Target: minimum direct gap of Ba2SrTi3O9 (Cm) equal to 2.571 eV (tolerance 0.005 eV). Varied: biaxial strain in the (001) plane. Method: PBE, VASP. The data set contains runs at -1, -0.5, 0, +0.5 and +1 % and at no other settings.

At −0.5 %, the first calculation yields 2.544 eV. Too low. To find the direction, the next run is made at −1 %, giving 2.523 eV.

The last two runs, joined by a straight line, give an estimate of +0.14 %. At 0 %, the nearest setting available, the result is 2.570 eV. That lies within the tolerance, so no further runs are made.